# Searching crystals of three elements for a wanted electronic permittivity

Problem: which of 12 crystals of three elements has an electronic permittivity of 10.467, to within 0.300? We calculate the electronic permittivity with PBE+D3(BJ) in the unnamed plane-wave code, one candidate at a time. The table below lists the minimum direct gap for each candidate, taken from earlier calculations.

```
candidate	minimum direct gap (eV)
Sc2I3Br3 (R3)	2.340
CdH2O2 (P-3m1)	2.064
WMo3Se8 (P-6m2)	1.366
MgCdCl4 (C2/m)	4.102
Sn2SeS3 (P-3m1)	1.233
Sc2Br3Cl3 (R3)	3.265
Ca2BrCl3 (P3m1)	5.296
ZrHfCl8 (P2)	3.623
CaCdCl4 (P2/m)	3.796
ScTaCl8 (P2)	2.147
Au2IBr (I4_1md)	1.937
BiSI (Pnma)	1.773
```

Earlier results for crystals of three elements show that those with a larger minimum direct gap mostly have a lower electronic permittivity. We use this to decide which candidate to try next.

Starting with WMo3Se8, we find an electronic permittivity of 14.015.

The value exceeds the target. Next is Sc2I3Br3, with a larger minimum direct gap, namely 2.340 eV. The calculation gives 4.902.

A straight line through the last two results puts the target at a minimum direct gap of about 1.745 eV. Of the crystals left, BiSI comes nearest (1.773 eV), and it gives 10.406.

We have found the crystal we were looking for, after three runs.